A wanted volume per atom among crystals that contain phosphorus: search notes

I go through 14 crystals that contain phosphorus one by one, calculating the volume per atom with PBEsol in VASP 6.6.1, until one is within 0.50 Å³ of 15.56 Å³.

Known mean atomic mass of each candidate:

| candidate | structure | mean atomic mass (u) |
|---|---|---|
| In5Sb3PN | R3m | 98.44 |
| Al4GaIn5P10 | Pm | 53.07 |
| Al3Ga3Sb2As2P2 | Pc | 62.12 |
| Ga4AsP3 | Pm | 55.84 |
| B4Sb2AsP | R3m | 49.08 |
| Al2GaSb2P | P3m1 | 66.36 |
| BaMoP2O8 | P-3m1 | 35.27 |
| Al2Ga4PN5 | P1 | 36.16 |
| AlGa2InAsP3 | Imm2 | 56.14 |
| LaFe2P2 | I4/mmm | 62.51 |
| TaNbMoP3 | P3m1 | 77.12 |
| In2B2As3P | Pmm2 | 63.38 |
| In6As3P2N | P3m1 | 82.47 |
| Ga2AsP | P3m1 | 61.34 |

I go by a trend from earlier results for crystals that contain phosphorus: the ones with a higher mean atomic mass mostly also have a larger volume per atom. The first crystal I calculate is Al4GaIn5P10, with a volume per atom of 22.79 Å³. The result is too high. Next is BaMoP2O8, with a mean atomic mass of 35.27 u, which is lower. It gives 14.50 Å³. Drawing a straight line through the last two points, I expect the target near a mean atomic mass of 37.55 u. I take Al2Ga4PN5 (36.16 u) and get 12.36 Å³. Against the rule of thumb, Al2Ga4PN5 takes me further from the target. The mean atomic mass alone does not decide it, and I go on. Since the value is too low, I pick B4Sb2AsP, whose mean atomic mass is higher at 49.08 u. Result: 15.23 Å³. That is the one. I stop here.